Share of Ag replaced by Pd as a control on the volume per atom of InAg3Au (Cm)

We sought the share of Ag replaced by Pd at which the volume per atom of InAg3Au (Cm) reached 16.5 Å³ to within 0.1 Å³, using PBEsol calculations in Quantum ESPRESSO. Only the settings 0, 16.7, 50, 83.3 and 100 % were accessible to the calculations.

The first run, at 50 %, gave 17.0 Å³. The result exceeded the target. To find the direction, a second run followed at 0 %, which gave 17.9 Å³. A straight line through the last two runs reached the target at about 78 %. The nearest available setting was 83.3 %, which gave 16.5 Å³. The value was within the tolerance, which ended the search.